To find which of 13 films that contain antimony has an electron affinity of 3.543 eV within 0.050 eV, I calculated the candidates one by one using VASP at the HSE06 level. Before these calculations, I relaxed the crystal structures with r2SCAN. The table below lists the band gap of each candidate, taken from earlier calculations.

| candidate | crystal structure | film | band gap (eV) |
|---|---|---|---|
| Al2Ga3Sb5(100) | Imm2 | 4.3 Å | 1.805 |
| Al2InSb3(100) | I-4m2 | 11.1 Å | 1.144 |
| AlIn2SbP2(010) | Imm2 | 6.4 Å | 0.404 |
| Al4GaSb5(100) | Imm2 | 6.5 Å | 0.615 |
| GaIn4Sb3As2(010) | Cm | 6.7 Å | 0.841 |
| AlGa2SbAs2(11-20) | P3m1 | 4.1 Å | 2.205 |
| CdSiSbN(11-20) | P3m1 | 7.8 Å | 1.778 |
| Al4Sb2AsP(010) | Cm | 8.3 Å | 1.591 |
| Al4GaSb2As3(11-20) | R3m | 8.3 Å | 1.545 |
| Al2Ga3Sb4As(100) | Imm2 | 4.3 Å | 1.528 |
| Al3Ga2Sb5(11-20) | R3m | 6.5 Å | 0.597 |
| B5SbAs4(11-20) | R3m | 6.9 Å | 1.123 |
| LiSbO3(11-20) | R-3 | 5.2 Å | 3.639 |

In earlier results for films that contain antimony, those with a larger band gap mostly had a smaller electron affinity. I relied on this when choosing the next candidate.

1. A first calculation for GaIn4Sb3As2(010) gave 4.262 eV.
2. As the result was above the target, the next candidate needed a larger band gap. AlGa2SbAs2(11-20), with 2.205 eV, gave 3.457 eV.
3. A straight line through the last two results put the target at a band gap of about 2.059 eV. Of the remaining candidates, Al2Ga3Sb5(100) came nearest (1.805 eV) and gave 3.597 eV.

I found no crystal that meets the target of 3.543 eV. Judging by the values obtained and by the rule used to choose candidates, the sought crystal would have a band gap from 1.805 eV to 2.205 eV. None of the candidates not yet computed lies in this interval. Of those computed, Al2Ga3Sb5(100) came closest, with 3.597 eV.